The aim is to find the pressure at which BN (wurtzite) has a density of 3.43 g/cm³ to within 0.01 g/cm³. Each run is a PBE calculation in the unnamed code. Runs are restricted to -2, 0, 0.9, 4.5 and 15 GPa, with no intermediate settings possible.

A first calculation at 0 GPa returns 3.45 g/cm³. Because pressure raises the density, a value that is too high points to −2 GPa as the next setting. That run gives 3.43 g/cm³. With the result this close to 3.43 g/cm³, within the tolerance, no further runs are needed. The search took two runs.